## The biaxial strain in the (001) plane at which ZrRu (CsCl type) reaches a target in-plane stress

To find where the in-plane stress of ZrRu (CsCl type) equals 5.547 GPa within 1.000 GPa, we vary the biaxial strain in the (001) plane and calculate each setting with WC in SIESTA 5.4.2. We compute this quantity only at -3, -1.5, +1.5 and +3 %.

The search begins at +3 %, which yields 10.605 GPa. So far the value is too high. The known trend that more stretching needs more tensile stress points toward +1.5 %, and the run there produces 5.518 GPa. This run satisfies the tolerance and completes the search. An interpolation between the calculated points reaches 5.547 GPa exactly at about +1.51 %.